**Which shear strain between [1-100] and [0001] gives Ti2CrN3 (P-3m1) the wanted mean nearest-neighbour distance**

For Ti2CrN3 (P-3m1), the shear strain between [1-100] and [0001] is varied until the mean nearest-neighbour distance reaches 2.085 Å, within 0.002 Å. Each value comes from PET-OMat-S in UPET. Runs are restricted to 0, +2.25, +4.5 and +6.75 %, and no other settings can be requested.

A first run at 0 % yields 2.096 Å.

+2.25 % is tried next and gives 2.084 Å. It was the only direction left, because the first run used an extreme setting and its value was too high.

With this result inside the tolerance, the search is complete.